This search looks for the pressure at which the band gap of CdTe (zinc blende) comes to 0.896 eV, within 0.020 eV, using PBEsol in GPAW 26.7.0. For this question, the workflow performs runs at 0, 2, 4 and 8 GPa and at no intermediate setting.

We start at 0 GPa and obtain 0.675 eV. Because the first run already sits at an extreme setting and its value is too low, the search can only move in one direction. The next run takes 4 GPa and yields 0.908 eV. The result matches the target of 0.896 eV within the tolerance, and the search stops after two runs.